At what pressure does the mean nearest-neighbour distance of La2LuAl3O9 (Cmmm) reach 2.036 Å, to within 0.001 Å? This is answered with a series of PBE calculations in SIESTA. No intermediate settings are available, as runs are limited to 0, 2.5, 5 and 7.5 GPa.

At 2.5 GPa, the initial run yields 2.028 Å.

Because pressure usually brings the atoms closer together and the current value is too low, the workflow selects 0 GPa as the next setting. It returns 2.036 Å. The run at 0 GPa gives 2.036 Å, which is close enough to 2.036 Å. In total, two runs were needed.